**Which of the crystals of three elements has the wanted mean nearest-neighbour distance**

Among 12 crystals of three elements, a crystal with a mean nearest-neighbour distance of 2.980 Å, within 0.040 Å, is sought. Each mean nearest-neighbour distance comes from a PBEsol calculation in VASP 6.6.1, done one candidate after another. Known values of mean atomic mass for all candidates are as follows.

| candidate | mean atomic mass (u) |
|---|---|
| Ag2HgSn (F-43m) | 134 |
| Sc3Te3N (P-62m) | 76 |
| Nb6GaIn (Pm-3) | 93 |
| CaMg4Sc (P-6m2) | 30 |
| Pb5Te4Se (I4/mmm) | 163 |
| RbNiCl3 (P6_3/mmc) | 50 |
| AlNi2Cu (P4/mmm) | 52 |
| HfV3O8 (C222) | 38 |
| Ga2CS (P6_3/mmc) | 46 |
| MgSn3S4 (Pm-3m) | 64 |
| Li3SbS4 (I-42m) | 34 |
| NbVC2 (Fd-3m) | 42 |

The choice is guided by earlier results for crystals of three elements: those with a higher mean atomic mass mostly have a larger mean nearest-neighbour distance.

The search begins with MgSn3S4, which gives 2.819 Å. Since the result is too low, Sc3Te3N is chosen for its higher mean atomic mass (76 u). It gives 2.418 Å. Contrary to the rule of thumb, the value for Sc3Te3N is further from the target, so more than mean atomic mass matters. The search proceeds. Ag2HgSn follows, as its mean atomic mass of 134 u is higher and the last result was too low. The result is 2.973 Å. Here the result falls within the tolerance, identifying this crystal as the one looked for.